# Search among crystals that contain tin for a given band gap

Which of 13 crystals that contain tin has a band gap of 2.091 eV, within 0.080 eV? Runs with optB86b-vdW in VASP test one candidate at a time. The structures used here come from a relaxation with PBEsol. That step came first. The mean atomic mass is already known for each candidate:

```
candidate     structure  mean atomic mass (u)
Mg4SiGeSn2N8         P1                    34
SiSn3O8            Pmm2                    43
SnSiO4             P2_1                    35
MnCu2SnS4         I-42m                    54
Mg2GeSnN4            Pc                    37
Si2Ge3Sn           Imm2                    65
Sn3O4          P4_2/mbc                    60
MgSnP2            I-42d                    51
Rb4PtSnBr12       P-3m1                    90
La2ZnPd2Sn           Pc                   112
SiSn3O8            Immm                    43
CuSnP2            I-42d                    61
SrSnO3             Imma                    51
```

The choice uses a trend seen before in crystals that contain tin. Crystals of this kind with a higher mean atomic mass mostly have a smaller band gap. Run 1 is for Mg2GeSnN4. It gives 1.848 eV. This is too low. The next choice is Mg4SiGeSn2N8, whose mean atomic mass is lower, at 34 u. It gives 2.109 eV. The result is within the tolerance. This crystal is the answer. The search took two runs.